Search for the biaxial strain in the (0001) plane that brings the mean nearest-neighbour distance of Zr2CN (R-3m) to 2.321 Å, within 0.001 Å. The values are calculated with PET-MAD-S 1.6 in UPET 0.3.1. Runs can be made only at -1, -0.5, 0, +0.5 and +1 %. Settings in between cannot be run.

At -0.5 %, the first run gives 2.315 Å. Because stretching a crystal usually moves its atoms apart and the current value is too low, the next setting to try is +0.5 %. This yields 2.326 Å. A straight line through the last two runs reaches the target at about +0.05 %. The nearest available setting is 0 %. It gives 2.321 Å. The target was 2.321 Å. This result is within the tolerance, so the search ends.